Tuning the band gap of In2Ge2O7 (C2/m) by biaxial strain in the (100) plane

At what biaxial strain in the (100) plane is the band gap of In2Ge2O7 (C2/m) equal to 5.553 eV, within 0.005 eV? We answer with PBE0-1/3 runs in VASP. All crystal structures had first been relaxed with HSE06. Only the settings -3.6, -2.4, -1.2 and 0 % can be used for runs.

Run 1, at 0 %, gives 5.473 eV. Too low already at the end setting: this leaves only the settings on one side. Trying -2.4 % next gives 5.575 eV.

The target lies between the results at -2.4 % and 0 %, so -1.2 %, between the two, comes next. It gives 5.553 eV. This is within the tolerance, and the search stops here, after three runs.